For FeNiPt (P3m1), the biaxial strain in the (0001) plane is sought that brings the Fermi velocity to 4.058 ×10⁵ m/s, within 0.010 ×10⁵ m/s, using PBEsol calculations in SIESTA 5.4.2. The crystal structures were relaxed beforehand with PBE. No setting other than -1.5, -1, -0.5 and 0 % can be run.

The first run, at -1 %, gives 4.134 ×10⁵ m/s. Above the target, and with one run the way to go is unclear. The run at 0 % gives 3.964 ×10⁵ m/s. A straight line through the last two runs reaches the target at about -0.55 %. The nearest available setting, -0.5 %, gives 4.051 ×10⁵ m/s. The result lies close enough to 4.058 ×10⁵ m/s, within the tolerance, and the search is complete.